We look for a density of 8.685 g/cm³, within 0.200 g/cm³, among 8 crystals with the cubic Laves structure, calculating one candidate at a time with vdW-DF-C09 in SIESTA 5.4.2.

The mean atomic mass of every candidate is already known:

| candidate | mean atomic mass (u) |
|---|---|
| HfNi2 | 98.63 |
| HfZn2 | 103.08 |
| LaAg2 | 118.22 |
| HfCd2 | 134.44 |
| ZrMo2 | 94.37 |
| CaAl2 | 31.35 |
| CaNi2 | 52.49 |
| CaPd2 | 84.31 |

Earlier results for crystals with the cubic Laves structure show that those with a higher mean atomic mass mostly have a higher density. We use this to guide the choice.

The first candidate is CaPd2, with a density of 7.686 g/cm³. This lies below the target. A crystal with a higher mean atomic mass comes next, namely ZrMo2 (94.37 u), and the result is 8.753 g/cm³. That is close enough to the target of 8.685 g/cm³, so this crystal is the answer.